### The formation energy of crystals that contain tungsten and the selection of a candidate

Among 13 crystals that contain tungsten, the aim is to find one with a formation energy of −0.18 eV/atom, within 0.04 eV/atom, calculating one candidate at a time with rVV10 in VASP.

Already known for all candidates, the mean atomic mass is collected in the table below.

| candidate | mean atomic mass (u) |
|---|---|
| WSnSe2S2 (Cm) | 87.44 |
| WSe2 (P6_3/mmc) | 113.93 |
| W4Te5Se3 (Cm) | 134.19 |
| W3MoS8 (P-6m2) | 75.33 |
| NbWTe4 (Cm) | 131.19 |
| WTe2 (Pmn2_1) | 146.35 |
| WMoS4 (P-6m2) | 68.01 |
| PdWSe2S2 (Cm) | 85.39 |
| WMoSe6 (Amm2) | 94.20 |
| Nb2W2Te4Se3S (P3m1) | 111.07 |
| WMoSeS3 (P3m1) | 75.82 |
| CoWSi (Pnma) | 90.29 |
| W4Te3S5 (Cm) | 106.54 |

As earlier results for crystals that contain tungsten show, those with a higher mean atomic mass tend to have a higher formation energy, which serves as a guide in choosing candidates.

Starting with W4Te5Se3, the calculation gives −0.13 eV/atom. Since the value is too high, a crystal with a lower mean atomic mass is chosen next. This is NbWTe4, with 131.19 u, and it gives −0.16 eV/atom. This crystal is therefore the one that was sought.